Target for AlInO3 (R3m): basal-plane lattice thermal conductivity at 300 K of 29.9 W/(m K), tolerance 0.3 W/(m K). The setting varied is biaxial strain in the (0001) plane. Calculations use PBEsol in Quantum ESPRESSO. We can compute at -1.5, -1, -0.5 and 0 %, and at no setting in between.

Starting at 0 %: 28.8 W/(m K). Too low on the first run, which already used an extreme setting. The search can only continue on the opposite side. -1 % gives 32.2 W/(m K).

Straight-line estimate: -0.32 %. Next run at -0.5 %, the nearest available, returns 30.5 W/(m K). The target of 29.9 W/(m K) is bracketed by the neighbouring settings -0.5 % and 0 %, yet both results miss the tolerance. The nearer one is -0.5 %, giving 30.5 W/(m K). A straight line between them reaches 29.9 W/(m K) at about -0.32 %. No available setting meets the target.

For reference, the full sequence of runs is collected in the following table.

<table>
<tr><th>strain (%)</th><th>basal-plane lattice thermal conductivity at 300 K (W/(m K))</th></tr>
<tr><td>0</td><td>28.8</td></tr>
<tr><td>-1</td><td>32.2</td></tr>
<tr><td>-0.5</td><td>30.5</td></tr>
</table>